# Setting the density of Zr3Ti4N7 (C2/m) through the strain along [001] under uniaxial stress

Search over strain along [001] under uniaxial stress for Zr3Ti4N7 (C2/m), target density 6.34 g/cm³ within 0.01 g/cm³, using PBEsol in the unnamed plane-wave code. Choice of setting is restricted to -1.6, -0.8, 0, +0.8 and +1.6 %.

At 0 % the result is 6.40 g/cm³. The value is too high. Since stretching a crystal usually lowers its density, the next setting is +1.6 %, which gives 6.34 g/cm³. This lies within tolerance. No further runs are needed.